## Search among crystals of four elements for a target band gap

Starting from 11 crystals of four elements, candidates were calculated one by one with PBEsol in Quantum ESPRESSO to find one with a band gap of 5.9 eV, within 0.2 eV.

The mean nearest-neighbour distance of each candidate was known from earlier calculations and is listed below.

```
candidate,mean nearest-neighbour distance (Å)
BiSbTe2Se (C2),2.8287
MgCdAsI (R3m),2.6314
NaLi2CuO2 (I4mm),1.9272
Ti2PdPtGe2 (P-4m2),2.5495
Al2Ga2InP5 (I-4m2),2.3824
Li2BeSiO4 (Pc),1.7141
CoNiSiGe (Pmn2_1),2.2800
Sr2HfSnO6 (Fm-3m),2.2062
MgZn2CdO4 (I-42m),1.9962
HfSi2GeO8 (C222),1.8188
Ga2InAu3C3 (P-62m),2.0685
```

The choice of the next candidate was guided by earlier results for crystals of four elements: in these, a larger mean nearest-neighbour distance was mostly found together with a smaller band gap.

BiSbTe2Se was taken as the first candidate. Its band gap was 0.0 eV. Since the value was too low, HfSi2GeO8 was calculated next, as its mean nearest-neighbour distance of 1.8188 Å was smaller. The result was 3.5 eV. The result was below the target, and the next candidate was chosen with a smaller mean nearest-neighbour distance. This was Li2BeSiO4 (1.7141 Å), which gave 6.0 eV. After three runs, Li2BeSiO4 gave 6.0 eV, which met the target.